## The biaxial strain in the plane normal to [001] at which CrAgO2 (R-3m) reaches the wanted volume per atom

In this part we want to find the biaxial strain in the plane normal to [001] at which the volume per atom of CrAgO2 (R-3m) reaches 11.59 Å³, within 0.04 Å³. To answer this we ran calculations with PBEsol in the unnamed plane-wave code. Only the settings -3.86, -2.37, -0.7, 0 and +1.21 % were possible for the runs.

We started at -2.37 % and got 11.35 Å³. Since stretching a crystal usually gives it more volume and our value was too low, it made sense to try -0.7 % next. That run gave 11.61 Å³. This is close enough to 11.59 Å³, and we are done after two runs.